Search over biaxial strain in the (001) plane for a target density of Cd3SeS2 (C2/m)

Which biaxial strain in the (001) plane gives Cd3SeS2 (C2/m) a density of 6.306 g/cm³, to within 0.010 g/cm³? This is determined by calculations with PET-MAD-S 1.6 in UPET. Calculations are limited to -3.6, -2.4, -1.2 and 0 %.

A first calculation at -2.4 % yields 6.471 g/cm³. Stretching a crystal usually lowers its density. With the value too high, -1.2 % is the next setting, and it yields 6.387 g/cm³. A straight line through the last two runs reaches the target at about 0.0 %. The nearest available setting is 0 %, which gives 6.300 g/cm³. That meets the target of 6.306 g/cm³. Search complete.